Finding the biaxial strain in the (001) plane that gives In2SiGeO7 (Cm) a chosen band gap

For In2SiGeO7 (Cm), I searched for the biaxial strain in the (001) plane that gives a band gap of 4.330 eV within 0.010 eV, using calculations with HSE06@PBE in GPAW 26.7.0. Before these calculations, I had relaxed the crystal structures with PBEsol. My calculations are limited to the settings -2, -1, 0, +1 and +2 %.

I began with a run at 0 %, which gave 4.269 eV.

The value was below the target, but with only one run I did not know in which direction to change the setting. I therefore tried -2 % next and got 4.330 eV. The result is within the tolerance, which ended the search after two runs.